Using PBEsol in SIESTA, we look for the strain along [111] under uniaxial stress at which Li2O (antifluorite) reaches a minimum direct gap of 4.76 eV, allowing a deviation of 0.01 eV. It is worth keeping in mind that the runs are limited to a fixed set of settings, namely 0, +1.5, +3 and +4.5 %.

At 0 %, the starting point, the result is 5.04 eV.

Since the first run, made at the end of the range, gave a value that was too high, every setting that could lower it lies on the same side. We take +3 % next and find 4.87 eV.

A straight line through the last two runs reaches the target at about +4.9 %. The nearest setting available is +4.5 %, which gives 4.76 eV.

The result therefore meets the target of 4.76 eV within the tolerance, and we end the search.